At what thickness of a film with (110) faces does the minimum direct gap of CdTe (zinc blende) reach 2.12 eV, to within 0.02 eV? We answer this with calculations using HSE06@PBE in GPAW. Before these calculations were made, each structure was relaxed using PBE. Runs are available at 7, 9.3, 11.7 and 14 Å only, so the answer must be sought among these settings.

Starting at 9.3 Å, the result is 2.01 eV. This is too low, and a single run cannot tell us which way to go, so a second run is made at 11.7 Å. It gives 1.87 eV.

The last step went the wrong way, so the next run is on the other side, at 7 Å. It gives 2.11 eV. This meets the target of 2.12 eV within the tolerance, and the search ends after three runs.